Among 13 films with (11-20) faces that contain silicon, one with a work function of 3.537 eV within 0.050 eV is sought. The calculations use PBE in the unnamed code, one candidate at a time. Listed here is mean nearest-neighbour distance for the candidates, as found in earlier calculations.

```
candidate             crystal structure                    film  mean nearest-neighbour distance (Å)
SnGeSiC(11-20)                      R3m                   5.7 Å                               2.0627
NiPtSi(11-20)                      P3m1                   7.8 Å                               2.3138
Si9Pb(11-20)                        R3m                   4.0 Å                               2.3650
SiGe6C(11-20)                      P3m1                   5.8 Å                               2.2517
Si3GeSn2C4(11-20)                  P3m1                   5.2 Å                               1.9564
Si3SnC2(11-20)                     P3m1                   7.0 Å                               1.9567
Si4Ge2SnC3(11-20)                   R3m                   7.0 Å                               2.0518
CoNi2PtSi6Ge2(11-20)                  –  8 Å, Pt at the surface                               2.3589
Si5Pb3(11-20)                       R3m                   6.4 Å                               2.5463
CaSi2(11-20)                       R-3m                   7.8 Å                               2.5303
CaSiGe(11-20)                       R3m                  11.8 Å                               2.6257
CoCuSi4(11-20)                     R-3m                   7.8 Å                               2.3252
Si2GeC(11-20)                       R3m                   5.2 Å                               2.0016
```

Guiding the choice is a rule from earlier results for films with (11-20) faces that contain silicon: as mean nearest-neighbour distance rises, work function mostly falls.

The first candidate is Si9Pb(11-20), with a work function of 4.235 eV. Since the result is above the target, CaSiGe(11-20) is chosen next for its larger mean nearest-neighbour distance of 2.6257 Å. Its result is 3.109 eV. Joining the last two results by a straight line gives a mean nearest-neighbour distance of about 2.5266 Å. CaSi2(11-20), with 2.5303 Å, is nearest among those left and yields 3.557 eV. Being within the tolerance, this crystal concludes the search.